### Finding, among crystals of space group Pmmm that contain iridium, a crystal that meets a required maximum zone-centre phonon frequency without LO shift

Which of 10 crystals of space group Pmmm that contain iridium has a maximum zone-centre phonon frequency without LO shift of 334.17 cm⁻¹, within 7.00 cm⁻¹? Calculations with PET-OMat-S in UPET answer this, one candidate at a time. Previous calculations have already established the mean nearest-neighbour distance of the candidates, and these values are listed here.

| candidate | mean nearest-neighbour distance (Å) |
|---|---|
| TaIrO4 | 2.0088 |
| TiAlCoIr | 2.5926 |
| TiIrSi2 | 2.6522 |
| TaCoIrRu | 2.6942 |
| RhIrWMo | 2.7626 |
| IrRuWMo | 2.7569 |
| TaCoCuIr | 2.6274 |
| AlCoNiIr | 2.5745 |
| Ta2AlIr | 2.7673 |
| NiIrW2 | 2.6623 |

Earlier results for crystals of space group Pmmm that contain iridium show that those with a larger mean nearest-neighbour distance mostly have a lower maximum zone-centre phonon frequency without LO shift. This guides the choice among the candidates. For the first candidate, NiIrW2, the maximum zone-centre phonon frequency without LO shift is found to be 233.99 cm⁻¹. Being too low, this points towards a smaller mean nearest-neighbour distance. The candidate AlCoNiIr, with a mean nearest-neighbour distance of 2.5745 Å, gives 335.80 cm⁻¹. The value lies within the tolerance, so this is the crystal the search was meant to find.